This section finds the biaxial strain in the (001) plane that gives Ga3P2N (I-4m2) a volume per atom of 17.614 Å³, within 0.020 Å³. All runs used PET-OMat-S as implemented in UPET. Only -0.75, 0, +0.75 and +1.5 % are available as settings for the runs.

We started at -0.75 %. This gives 17.336 Å³. It is known that stretching a crystal usually gives it more volume. The result so far was too low, so the next setting was 0 %. This gave 17.476 Å³.

From a straight line through the last two results, the target lies at about +0.74 %. At +0.75 %, the closest setting, the value is 17.623 Å³. The search stops here, since the result matches 17.614 Å³ within the tolerance.